Using PET-MAD-S 1.6 in UPET 0.3.1, we calculate the mean nearest-neighbour distance of 10 crystals that contain hafnium one by one until one reaches 2.5674 Å within 0.0200 Å.

The mean atomic mass is available for all candidates:

```
candidate   structure  mean atomic mass (u)
HfTaIr6         Fm-3m                   189
HfTiPb2O6        Pmm2                    74
ZrHf3CN3         Pmm2                    85
HfSiTe4        Cmc2_1                   119
Hf2Ta2NbC5       Imm2                    87
HfSi2Ge2C        P3m1                    65
HfMoP           P-62m                   102
ZrHfCN             Cm                    74
ZrHf2WSi4        Pmm2                    93
Ba3HfSn2O9      P-3m1                    65
```

Among crystals that contain hafnium, a higher mean atomic mass has mostly gone with a larger mean nearest-neighbour distance in earlier results, and the choice follows this. HfSiTe4 comes first and gives 2.6942 Å. Too high. We move to a lower mean atomic mass and take HfMoP (102 u), which gives 2.5716 Å. This is the crystal that was looked for, and the search ends.